Using GFN1-xTB in tblite 0.8.0, we look for the strain along [110] under uniaxial stress that brings the volume per atom of BeSe (zinc blende) to 16.91 Å³, within 0.02 Å³. Keep in mind that the settings are fixed in advance. Only -2, -1, 0, +1 and +2 % can be used.

A first calculation at 0 % yields 17.01 Å³. At this point the value is too high. It is known that stretching a crystal usually gives it more volume, so the search moves to −2 %. The result there is 16.79 Å³.

The last two runs define a straight line, which crosses the target at about −0.9 %. At −1 %, the nearest available setting, the result is 16.90 Å³. This meets the tolerance, and the search finishes.